We look for a crystal with a density of 8.80 g/cm³ within 0.05 g/cm³ among 9 crystals that contain selenium. Each candidate gets its own r2SCAN+rVV10 calculation in VASP.

The mean atomic mass is known beforehand for every candidate, as the table shows.

| candidate | structure | mean atomic mass (u) |
|---|---|---|
| Ga2TeSe2 | R3m | 85.00 |
| GeTeSe | P3m1 | 93.07 |
| Sn4TeSe2S | Pm | 99.06 |
| TiSe2 | P6_3/mmc | 68.60 |
| Pt2Se3S | Pm | 109.86 |
| Ge4TeSe2S | Pm | 76.02 |
| ZrSe3 | P2_1/m | 82.03 |
| ZrTeSe | P-3m1 | 99.27 |
| Sc2Se3 | R-3m | 65.37 |

Earlier results for crystals that contain selenium show that those with a higher mean atomic mass mostly have a higher density. We use this to guide the choice.

We start with GeTeSe, which gives 6.41 g/cm³. We need a higher mean atomic mass and take ZrTeSe, with 99.27 u. It returns 5.81 g/cm³. The result for ZrTeSe moves away from the target, against the rule of thumb, so the mean atomic mass is not all that counts. The search continues. Since the value is too low, we choose Pt2Se3S, with a higher mean atomic mass of 109.86 u, and obtain 8.80 g/cm³. The result satisfies the target 8.80 g/cm³, so the search ends here. It takes three runs.